Screening crystals that contain arsenic for a set maximum zone-centre phonon frequency without LO shift

Using PET-MAD-S 1.6 in UPET, we calculate the maximum zone-centre phonon frequency without LO shift of 13 crystals that contain arsenic, one at a time, until we find one at 1181.0 cm⁻¹ within 10.0 cm⁻¹. Here are the values of mean nearest-neighbour distance for the candidates, known from earlier calculations.

| candidate | structure | mean nearest-neighbour distance (Å) |
|---|---|---|
| Ga2InB2As5 | I-4m2 | 2.2884 |
| AlIn2SbAs2 | Imm2 | 2.6017 |
| RbCd2AsS | I-4m2 | 2.6667 |
| HfTi3As3C | R3m | 2.4601 |
| RbMg2AsS | I-4m2 | 2.5938 |
| Y3AgAs2Te2 | P-4m2 | 2.8126 |
| Ga4SbAs2P | R3m | 2.4437 |
| OsAs2 | Pnnm | 2.4592 |
| CaAs2C | R-3m | 2.0627 |
| GaAlAs2 | P-4m2 | 2.4566 |
| Al5AsP4 | R3m | 2.3780 |
| Al3Sb2As | Imm2 | 2.5437 |
| MgAuAs | P6_3mc | 2.6878 |

Earlier results show that, for crystals that contain arsenic, the maximum zone-centre phonon frequency without LO shift is mostly lower where the mean nearest-neighbour distance is larger. This is the rule we use to pick candidates.

1. First up is HfTi3As3C. Its maximum zone-centre phonon frequency without LO shift is 488.0 cm⁻¹.
2. We are too low, which points to a crystal with a smaller mean nearest-neighbour distance. With 2.0627 Å, CaAs2C fits, and it gives 1175.4 cm⁻¹.

That does it: CaAs2C gives 1175.4 cm⁻¹, close enough to 1181.0 cm⁻¹, and we needed two runs.